There are 16 crystals of space group Cmcm to choose from, and the goal is a density of 9.161 g/cm³ within 0.300 g/cm³. Candidates are calculated in turn with PBE in VASP.

Here is the mean atomic mass for all candidates, which was known beforehand.

| candidate | mean atomic mass (u) |
|---|---|
| InPb2N | 135.81 |
| Ag | 107.87 |
| Co2NiSi6 | 38.34 |
| CsCu2Cl3 | 61.06 |
| MgTi2O5 | 25.00 |
| NaBF4 | 18.30 |
| MgTiCl3 | 35.70 |
| YSi | 58.50 |
| Na2AgAs | 57.19 |
| SrHfO3 | 62.82 |
| KTaO3 | 53.61 |
| TlPbI3 | 158.46 |
| Si3Ge | 39.22 |
| Al2SiO5 | 20.26 |
| Ta3N5 | 76.61 |
| AlSb | 74.37 |

In earlier results for crystals of space group Cmcm, the mean atomic mass and the density mostly rise together. A higher mean atomic mass therefore points to a higher density, and that guides the choice. First up is Si3Ge. Its density comes out at 3.078 g/cm³. To bring the value up, the next candidate has a higher mean atomic mass: InPb2N (135.81 u). The result is 9.338 g/cm³. With this result inside the tolerance, the search is complete after two runs.